**Screening crystals of space group P3m1 for a target bulk modulus**

Candidates from 11 crystals of space group P3m1 are calculated one by one with PBEsol in the unnamed code until one has a bulk modulus of 73.89 GPa within 10.00 GPa. Previously calculated volumes per atom of the candidates are given in the table below.

| candidate | volume per atom (Å³) |
|---|---|
| Mg2ZnCdO4 | 12.86 |
| NbMo3CN3 | 10.11 |
| HfTiNbN3 | 10.43 |
| AlInSbAs | 28.59 |
| Si4SnC5 | 11.39 |
| GaIn5Sb6 | 33.63 |
| GaIn5P6 | 24.50 |
| Si4GeC5 | 10.64 |
| SiGe2Pb3 | 30.96 |
| MgCd2O3 | 14.71 |
| AlInAsP | 24.02 |

Among crystals of space group P3m1, a larger volume per atom has mostly gone with a lower bulk modulus in earlier results. The choice is guided by this.

For the first candidate, SiGe2Pb3, the bulk modulus is 43.31 GPa.

Since the result is too low, we turn to a smaller volume per atom and take GaIn5P6 (24.50 Å³). It gives 68.50 GPa.

The target is met by GaIn5P6, at 68.50 GPa, after two runs.